Biaxial strain in its plane as a route to a target mean nearest-neighbour distance in WSe2 (single layer)

For WSe2 (single layer), we seek the biaxial strain in its plane at which the mean nearest-neighbour distance comes to 2.537 Å within 0.001 Å, using MACE-MPA-0+D3(BJ) calculations in MACE 0.3.16. Calculations are available only at -1, 0, +1 and +2 %, so the answer must be chosen from these settings.

A first calculation at 0 % yields 2.543 Å. Because stretching a crystal usually moves its atoms apart, a value that is too high calls for a move to −1 %. That setting gives 2.537 Å. The result is within the tolerance, which ends the search after two runs.